Among 12 crystals that contain tellurium, which one has a basal-plane lattice thermal conductivity at 300 K close to 2.18 W/(m K)? We accept anything within 0.40 W/(m K). Each run is a PBEsol calculation in VASP 6.6.1. First, the known values. Earlier calculations give each candidate's Debye temperature, as listed here.

```
candidate           elastic Debye temperature (K)
Mg3Te2S (I-4m2)                               210
Mg2Zn2TeS3 (P3m1)                             275
MgZn2Te3 (I-4m2)                              206
CdPb2Te2S (P-3m1)                             179
Mg2BeCd2Te5 (R3m)                             180
Zn2TeS (P3m1)                                 266
In2CuAsTe2 (I-4m2)                            210
Cd2TeS (P-4m2)                                180
Zn3Te2S (P3m1)                                249
RbInTe2 (I4/mcm)                              142
Cd2HgTe3 (P3m1)                               149
Zn2TeS (R3m)                                  268
```

Here is a rule of thumb for crystals that contain tellurium. When the Debye temperature is higher, the basal-plane lattice thermal conductivity at 300 K is mostly higher, too. Earlier results support this, and we use it to choose. We calculate Mg2BeCd2Te5 first and get 3.79 W/(m K). Above target. We go to Cd2HgTe3, with its lower Debye temperature of 149 K, and get 2.45 W/(m K). That does it. Cd2HgTe3 gives 2.45 W/(m K), which counts as 2.18 W/(m K). We needed two runs.